Screening crystals of space group Pm by band gap

We search 13 crystals of space group Pm for a band gap of 3.7 eV, within 0.1 eV, using GLLB-SC calculations in GPAW 26.7.0, one candidate after another. Structures were not relaxed with the method used here but earlier, with PBEsol.

The following table gives the mean atomic mass, which is known in advance for all candidates:

| candidate | mean atomic mass (u) |
|---|---|
| Si3Ge2SnN8 | 33 |
| Zn3CdO4 | 47 |
| Mg2Zn2Te3Se | 80 |
| TaNbO5 | 51 |
| Si7Ge8Sn | 56 |
| Mg5Zn3Cd2Te10 | 91 |
| WSiO5 | 42 |
| ZrSi2N4 | 29 |
| Ta3SbO10 | 59 |
| Zr2Si2GeSnN8 | 39 |
| Cs2PNO6 | 41 |
| Zr3Si3N8 | 34 |
| GeSn2N4 | 52 |

The choice is guided by earlier results for crystals of space group Pm, where a smaller band gap is mostly found together with a higher mean atomic mass. First, Mg5Zn3Cd2Te10 is calculated, giving 2.4 eV. The result is too low, so the search moves to a lower mean atomic mass. For Mg2Zn2Te3Se, with 80 u, the value is 1.6 eV. The result for Mg2Zn2Te3Se moved away from the target, against the rule of thumb, so mean atomic mass is not all that counts. The search goes on. Since the result is too low, we pick a crystal with a lower mean atomic mass, namely Si7Ge8Sn (56 u), and get 0.5 eV. For Si7Ge8Sn, the value moved the wrong way. The mean atomic mass alone does not decide the outcome, so we keep going. Since the result is too low, we pick a crystal with a lower mean atomic mass, namely Si3Ge2SnN8 (33 u), and get 4.3 eV. From a linear estimate based on the last two results, the target lies near a mean atomic mass of 37 u. We take Zr2Si2GeSnN8 (39 u) and get 3.1 eV. The last two results, joined by a straight line, point to a mean atomic mass of about 36 u. Of those left, Zr3Si3N8 with 34 u is nearest. It yields 3.7 eV. Here the search ends, since this is the crystal we wanted.